One candidate at a time, HSE06+D3(BJ) calculations in VASP are used to find which of 13 crystals of three elements reaches a band gap of 5.4 eV, to within 0.2 eV. Geometries: relaxed earlier with LDA. Candidates and their mean atomic masses, known in advance:

```
candidate  structure  mean atomic mass (u)
Mg2TeS          P3m1                 52.07
InAlSb2        P-4m2                 96.33
Zn2TeS          P3m1                 72.60
Mg4Te3Se       P-43m                 69.87
Li2CuAs      Heusler                 38.09
Ca2TeS         P-6m2                 59.95
NaLi2As      Heusler                 27.95
Cd4Te3Se       P-43m                113.93
MgSiN2        Pna2_1                 20.10
Si2GeN4           Pm                 26.40
Cd2TeS          P3m1                 96.12
Li2AuAs      Heusler                 71.44
InAlN2            Cm                 42.45
```

Earlier results for crystals of three elements show that those with a higher mean atomic mass mostly have a smaller band gap. This trend, which holds for crystals of three elements, was used to guide the choice.

First run, InAlSb2: band gap 1.5 eV. Since the result is too low, Si2GeN4 follows, its mean atomic mass being lower at 26.40 u. It gives 5.4 eV. This matches the target within the tolerance, and the search ends with this crystal.